The target is a density of states near the Fermi level of 0.61 states/eV per atom, within 0.02 states/eV per atom. The candidates are 17 crystals that contain strontium. They are calculated one after the other with LDA in GPAW 26.7.0.

The table lists the volume per atom of each candidate from earlier calculations.

\begin{tabular}{lr}
\hline
candidate & volume per atom (Å³) \\
\hline
NaSrTa2O6 (Cmmm) & 12.157 \\
SrAg2Ge2 (I4/mmm) & 20.137 \\
SrSi (Cmcm) & 26.003 \\
SrPd (Cmcm) & 25.070 \\
SrAl2Ag2 (I4/mmm) & 20.984 \\
SrNiSnH (P4/nmm) & 18.059 \\
SrCd (CsCl type) & 29.782 \\
SrPd2 (cubic Laves) & 18.980 \\
Sr2TiMnSe6 (Fm-3m) & 22.714 \\
SrCu2Si2 (I4/mmm) & 16.430 \\
Sr2CuO3 (Immm) & 13.770 \\
SrCd2Si2 (I4/mmm) & 21.081 \\
SrCdCuO3 (Imm2) & 12.624 \\
SrIr2 (cubic Laves) & 18.156 \\
Sr2NbWO6 (P4/m) & 12.278 \\
SrHg (CsCl type) & 28.839 \\
SrRh2P2 (I4/mmm) & 17.518 \\
\hline
\end{tabular}

For crystals that contain strontium, volume per atom and density of states near the Fermi level mostly rise together in earlier results. A larger volume per atom thus points to a higher density of states near the Fermi level. This rule is limited to crystals that contain strontium.

First comes SrAl2Ag2. The calculated density of states near the Fermi level is 0.52 states/eV per atom. The result is below the target, so we pick a crystal with a larger volume per atom. This is Sr2TiMnSe6, with 22.714 Å³. It yields 0.48 states/eV per atom. Sr2TiMnSe6 does not follow the rule of thumb. Its result lies further from the target. The volume per atom is clearly not the only factor, and the search goes on. Since the result is too low, the next choice is SrSi, with a larger volume per atom of 26.003 Å³. The calculation gives 0.39 states/eV per atom. Contrary to the rule of thumb, SrSi moved the result away from the target. The volume per atom does not account for everything. More candidates follow. Since the result is too low, the next choice is SrCd, with a larger volume per atom of 29.782 Å³. The calculation gives 0.64 states/eV per atom. A straight line through the two latest results hits the target at a volume per atom of roughly 29.329 Å³. The best match left is SrHg with 28.839 Å³. Its value is 0.61 states/eV per atom. Its result meets the target of 0.61 states/eV per atom. This crystal is the answer.